# Screening of crystals that contain tellurium for a target minimum direct gap

It is to be found which of 13 crystals that contain tellurium reaches a minimum direct gap of 4.7 eV to within 0.1 eV. For this, HSE03 calculations in the unnamed code are run on one candidate at a time. All calculations were performed on structures previously relaxed with PBE. For all candidates, the mean atomic mass is known in advance. The values are given in the following table.

```
candidate   structure  mean atomic mass (u)
BaZrAg2Te4       Cmm2                119.34
Zn6TeSe4S        P3m1                 72.32
BaLiLaTeO6      F-43m                 50.68
CdTe         wurtzite                120.00
Pb6Te2SeS3       C2/m                139.46
BaLiScTeO6      F-43m                 41.28
Pb6TeSe4S       P-6m2                143.23
Sn4PbTe2S3        R3m                103.34
Ge3TeS2         P-3m1                 68.27
TlBiTe2          R-3m                167.14
Mg6TeSe4S        P3m1                 51.78
Pb3TeS2         P-3m1                135.55
BaLiBiTeO6      F-43m                 57.68
```

Earlier results for crystals that contain tellurium show that those with a higher mean atomic mass mostly have a smaller minimum direct gap. This trend is used to guide the choice of candidates.

A first calculation was made for Pb6Te2SeS3, giving 0.9 eV.

Since the result was too low, BaLiLaTeO6 was chosen next for its lower mean atomic mass of 50.68 u. A value of 4.7 eV was obtained.

The target of 4.7 eV is met by this crystal, so the search is ended here.